**Finding the biaxial strain in the (100) plane that gives ZnCd2Te2Se (Imm2) the volume per atom we want**

At which biaxial strain in the (100) plane does ZnCd2Te2Se (Imm2) reach a volume per atom of 29.990 Å³, within 0.050 Å³? I worked this out with LDA calculations in CP2K 2026.2. Only 0, +1, +2 and +3 % are available as settings for these runs.

Starting at 0 %, the calculation gave 29.337 Å³.

With the current value too low, and given that stretching a crystal usually gives it more volume, the sensible next step was +2 %. It produced 29.999 Å³. Since that falls inside the tolerance, no further runs were needed. In total it took two runs.